Task: find the pressure at which Al3InAs2P2 (Pmm2) has a lattice parameter a of 3.9841 Å (tolerance 0.0010 Å). Method: r2SCAN, in GPAW 26.7.0. Restriction: the setting is limited to 0, 0.5, 1 and 1.5 GPa.

Run 1 (0 GPa): 4.0086 Å.

Result so far: too high. Known relation: pressure usually shortens the lattice parameters. Next setting accordingly: 1 GPa. Value: 3.9922 Å.

By a straight line through the last two points, the target lies at about 1.49 GPa. Next run at 1.5 GPa, the nearest possible setting, gives 3.9843 Å.

The target is 3.9841 Å, and this result is within the tolerance. Total: three runs.